The goal is to find which of 8 crystals of space group Cm that contain oxygen has a band gap of 1.3 eV, within 0.1 eV. The band gap is calculated with HSE06@PBE in GPAW, one candidate at a time. The atomic positions and cells were relaxed with PBE+D3(BJ) beforehand.

The mean atomic mass does not need to be calculated. The table lists it for every candidate.

| candidate | mean atomic mass (u) |
|---|---|
| CdSnO2 | 66 |
| MgSn5O6 | 59 |
| MgSnO2 | 44 |
| CdSn5O6 | 67 |
| ZnSnO2 | 54 |
| ZnSn7O8 | 64 |
| WMoO4 | 57 |
| MgSn3O4 | 56 |

Earlier results for crystals of space group Cm that contain oxygen show a trend. Those with a higher mean atomic mass mostly have a smaller band gap. We use this to guide the choice.

I started with MgSnO2. The calculation gives 3.3 eV. This result is too high. So the next candidate should have a higher mean atomic mass. I chose ZnSn7O8, with a mean atomic mass of 64 u. It gives 1.3 eV. The result lies within the tolerance. This crystal is the answer, found after two runs.